# Screening films that contain cadmium by surface energy

We search 11 films that contain cadmium for a surface energy of 2.52 J/m², allowing 0.02 J/m². One candidate at a time is calculated with LDA in Quantum ESPRESSO 7.5. Table: mean nearest-neighbour distance for each candidate, taken from earlier calculations.

| candidate | crystal structure | film | mean nearest-neighbour distance (Å) |
|---|---|---|---|
| MgZn3CdS5(11-20) | R3m | 7.7 Å | 2.2804 |
| Cd2TeSe(11-20) | P3m1 | 4.4 Å | 2.5831 |
| CdTe(110) | zinc blende | 9.1 Å | 2.7408 |
| SrMgScCd(110) | P4mm | 10.4 Å | 3.0034 |
| ZnCdSe2(11-20) | R3m | 6.1 Å | 2.4237 |
| CdHgSeS(11-20) | R3m | 6.3 Å | 2.4931 |
| MnCdTe2(11-20) | P-3m1 | 6.1 Å | 2.6752 |
| Mg2CdO3(10-10) | P-3m1 | 5.3 Å | 1.9447 |
| ZnCdO2(11-20) | R3m | 10.0 Å | 1.9529 |
| Cd2SeS(100) | Pmn2_1 | 8.3 Å | 2.4792 |
| ZnCd2Te2S(010) | Imm2 | 4.3 Å | 2.5026 |

Earlier results hold a useful trend for films that contain cadmium. Their surface energies mostly fall as their mean nearest-neighbour distances rise, so a larger mean nearest-neighbour distance points to a lower surface energy, and this guides the choice.

For the first candidate, MnCdTe2(11-20), the result is 0.53 J/m². The result is too low. With a smaller mean nearest-neighbour distance of 1.9447 Å, Mg2CdO3(10-10) is next and gives 2.51 J/m². Its value matches the target of 2.52 J/m² within the tolerance, so this is the crystal we were looking for.